The aim is to determine at which pressure the mean nearest-neighbour distance of Ga3InSb4 (R3m) reaches 2.587 Å, within 0.006 Å. This is addressed with calculations at the PET-OMat-S level in UPET. Calculations are available only at 0, 2, 4 and 8 GPa.

The search begins at 4 GPa, where the result is 2.640 Å. The value obtained so far is too high. Since pressure usually brings the atoms closer together, the next setting is 8 GPa, which gives 2.591 Å. With this result inside the tolerance, the search is complete after two runs.